The question here is at which biaxial strain in the (0001) plane the basal-plane phonon-limited resistivity at 300 K of Ga3Pt2 (P-3m1) reaches 12.96 μΩ cm, within 0.10 μΩ cm. I answered it with PBEsol calculations in the unnamed plane-wave code. The set of possible settings is -0.75, 0, +0.75 and +1.5 %, and no others can be run.

The search begins at -0.75 %. Here the result is 12.48 μΩ cm.
The first result, taken at the outermost setting, was under the target. The search can only move one way from there, so +0.75 % followed, giving 13.84 μΩ cm.
The last two runs define a straight line. This line reaches the target at roughly -0.22 %. The run at the nearest setting, 0 %, gives 12.91 μΩ cm.
This is within the tolerance. The search is complete.